# Pressure as a means of setting the minimum direct gap of Si3N4 (Fd-3m)

Calculations with PBE in VASP are used to locate the pressure at which the minimum direct gap of Si3N4 (Fd-3m) reaches 3.558 eV to within 0.009 eV. Runs are limited to 0, 4, 8 and 16 GPa, and no intermediate settings are available.

A first calculation is made at 0 GPa and gives 3.374 eV. A value that is too low at the outermost setting leaves only one direction for the search. The next run therefore used 8 GPa, and the value obtained was 3.468 eV. A linear estimate from the last two results places the target near 15.7 GPa. We therefore run at 16 GPa, the closest available setting, and obtain 3.554 eV. This lies within the tolerance, and the search is complete after three runs in total.